### Finding a target density in crystals of space group P4/mmm that contain oxygen

Goal: among 11 crystals of space group P4/mmm that contain oxygen, find one whose density is 5.38 g/cm³ within 0.10 g/cm³. Calculations use PET-OMat-S in UPET, one crystal at a time.

The mean atomic mass of each candidate is already known:

| candidate | mean atomic mass (u) |
|---|---|
| Ba2TaSbO6 | 67.3 |
| CsYSn2O6 | 55.5 |
| TiOF2 | 25.5 |
| Ba3HfTi2O9 | 55.3 |
| CaFe2PbO6 | 45.5 |
| K2TiMoO6 | 31.8 |
| Ba3HfSn2O9 | 64.8 |
| VPb2AsO6 | 63.6 |
| Sr2MnFeO6 | 38.2 |
| MoTe3O12 | 41.9 |
| Sr2MnCoO6 | 38.5 |

We use a trend from earlier results for crystals of space group P4/mmm that contain oxygen: where the mean atomic mass is higher, the density is mostly higher.

1. The first candidate is Ba2TaSbO6. Its density comes out as 7.18 g/cm³.
2. Above target. Ba3HfTi2O9 has a lower mean atomic mass, 55.3 u, and gives 6.70 g/cm³.
3. Too high. Next is CaFe2PbO6, whose mean atomic mass is lower, at 45.5 u. The result is 6.46 g/cm³.
4. This is too high, so we pick a crystal with a lower mean atomic mass: Sr2MnFeO6, at 38.2 u. It gives 5.37 g/cm³.

The result meets the target of 5.38 g/cm³, so this is our crystal.